Among 10 crystals of space group P4/mmm, the crystal with a minimum direct gap of 1.97 eV, within 0.10 eV, was searched for by calculating candidates individually with PBEsol in Quantum ESPRESSO. The formation energy of each candidate, as obtained in earlier calculations, appears in the table below.

```
candidate   formation energy (eV/atom)
Ba3HfTi2O9                     −3.2961
MgZnO2                         −2.0814
Ti2SnPb3O9                     −2.0416
Ca3ZrTi2O9                     −3.1699
BaSc2HfO6                      −2.9912
NaLaTi2O6                      −3.1494
Tl2SnPbI6                      −0.6135
ZrPbSeO2                       −1.8847
W3MoO12                        −2.1016
Ba2SrHf3O9                     −3.4710
```

Among crystals of space group P4/mmm, earlier results show that a higher formation energy generally goes with a smaller minimum direct gap. This trend guided the choice of candidates.

The initial candidate was W3MoO12, whose minimum direct gap came out at 0.27 eV. Since the value was too low, Ba3HfTi2O9 was calculated next, its formation energy of −3.2961 eV/atom being lower. The result was 1.93 eV. As the value lies within the tolerance, this is the crystal sought, found after two runs.